The aim here is to find the biaxial strain in the (0001) plane at which the volume per atom of Si7Sn3 (R3m) reaches 25.141 Å³ within 0.040 Å³, using MACE-MPA-0 calculations in MACE. Runs are available at -0.75, 0, +0.75 and +1.5 % and at no other settings, which means the setting in question can only be one of these.

A first calculation at 0 % yields 24.663 Å³. It is known that stretching a crystal usually gives it more volume. With the current value too low, this pointed the search toward +0.75 %, and the run there gave 24.898 Å³. From a straight line through the last two runs, the target should be reached at about +1.53 %. The next run is therefore made at +1.5 %, the nearest setting available, and gives 25.135 Å³. Since the value is within the tolerance, the search ends at this run, having used three runs in total.